Calculations with PET-OMAD-S, run in UPET, are used to find the biaxial strain in the (001) plane that brings the in-plane stress of Mo2N (I4_1/amd) to 13.107 GPa, allowing 2.000 GPa either way. Any answer has to come from a short list, since runs are available at -3, -1.5, +1.5 and +3 % and nowhere in between.

Starting at +1.5 %, we obtain 6.994 GPa.

At this point the value is too low. It is well established that more stretching needs more tensile stress, so +3 % is the sensible next step. It gives 13.515 GPa.

That lies within the tolerance, and no further runs are needed.